This memo describes a search among 10 crystals that contain aluminium for a crystal whose band gap is 2.020 eV, within 0.080 eV. Each candidate is calculated in turn with PBEsol+D3(BJ) in GPAW. Structural relaxation was done in advance with PBEsol, and these calculations start from the relaxed structures.

Each candidate's mean atomic mass is already available and is shown in the table below.

| candidate | structure | mean atomic mass (u) |
|---|---|---|
| Al3GaAs3P | Pm | 51 |
| AlGaIn8As10 | Pm | 88 |
| AlHO2 | Pnma | 15 |
| AlHS2 | Pnma | 23 |
| AlHSe2 | Pnma | 46 |
| AlGa2N3 | Imm2 | 35 |
| AlGa2In2P5 | Cm | 55 |
| AlGa7N8 | P3m1 | 39 |
| MgZnAlGa3O8 | R3m | 32 |
| Zn2AlGa3O8 | R-3m | 35 |

The selection is guided by a trend seen in earlier results for crystals that contain aluminium: a higher mean atomic mass mostly comes with a smaller band gap. Starting with AlGa2N3, the calculated band gap is 2.527 eV. That is too high. A candidate with a higher mean atomic mass is needed, so AlGa7N8 (39 u) comes next and gives 2.166 eV. The result is above the target. We therefore move to a crystal with a higher mean atomic mass, namely AlHSe2 (46 u), which gives 2.048 eV. The result lies within the tolerance, which makes this the crystal the search set out to find.